We seek the biaxial strain in the (110) plane at which the in-plane stress of NbTl3Se4 (I-43m) equals 0.13 GPa to within 0.02 GPa. The calculations use SevenNet-0 as implemented in SevenNet. Runs are limited to -2, -1, +1 and +2 %, and no intermediate settings are available.

The first run, at -2 %, gives -0.18 GPa.
Physically, more stretching needs more tensile stress. As the value so far is too low, the next run was made with +1 %, which yields 0.05 GPa.
A linear estimate from the last two results places the target near +2.0 %. We therefore run at +2 %, the closest available setting, and obtain 0.13 GPa.
The deviation from the target is now within the tolerance. In all, three runs were made.

The runs described above are listed in the table below in the order in which they were carried out.

\begin{tabular}{lr}
\hline
strain (\%) & in-plane stress (GPa) \\
\hline
-2 & -0.18 \\
1 & 0.05 \\
2 & 0.13 \\
\hline
\end{tabular}